Density of Ti2NbVN4 (Pmmm) as a function of biaxial strain in the (001) plane

The question addressed here is at which biaxial strain in the (001) plane the density of Ti2NbVN4 (Pmmm) comes to 6.591 g/cm³ within 0.010 g/cm³. Calculations with PBEsol in VASP provide the answer. Calculations are available only at the settings -3, -2, -1 and 0 %.

Starting at 0 %, the calculation returns 6.513 g/cm³. Physical reasoning fixes the next step. The present value is too low, and stretching a crystal usually lowers its density, so the search continues with -2 %, giving 6.672 g/cm³.

A straight line through the last two runs reaches the target at about -1.0 %. The nearest available setting is -1 %, which gives 6.595 g/cm³. This satisfies the tolerance, which concludes the search.